Searching crystals of space group I-4 for a given maximum zone-centre phonon frequency without LO shift

Which of 12 crystals of space group I-4 has a maximum zone-centre phonon frequency without LO shift of 502.8 cm⁻¹, within 20.0 cm⁻¹? The maximum zone-centre phonon frequency without LO shift is calculated for one candidate at a time, with PBEsol in the unnamed plane-wave code. The bulk modulus of each candidate is known from earlier calculations and is listed below.

```
candidate   bulk modulus (GPa)
HfZn4SiO8                  123
Zn2SiGeSb4                  55
GaAg2BS4                    86
YV2InO8                    157
Mg2SiGeN4                  167
YScV2O8                    162
InAg2BS4                    79
In5AsP4                     65
TiZnCuAgS4                  80
LiIn2AgSe4                  41
LiAl2AgTe4                  38
CsSb4F13                    19
```

Earlier results for crystals of space group I-4 show that those with a higher bulk modulus mostly have a higher maximum zone-centre phonon frequency without LO shift. This guides the choice of candidates.

First in line is LiAl2AgTe4, with a calculated value of 328.5 cm⁻¹.

The result lies below the target. The next candidate therefore has a higher bulk modulus: InAg2BS4, at 79 GPa, which gives 606.4 cm⁻¹.

A linear estimate from the last two results places the target near a bulk modulus of 64 GPa. The closest remaining candidate is In5AsP4 (65 GPa), which yields 333.4 cm⁻¹.

The search ends here without a match. From the results so far and the rule that guided the search, the wanted crystal should have a bulk modulus between 65 GPa and 79 GPa, but none of the untried candidates falls in that range. The closest result came from InAg2BS4, at 606.4 cm⁻¹.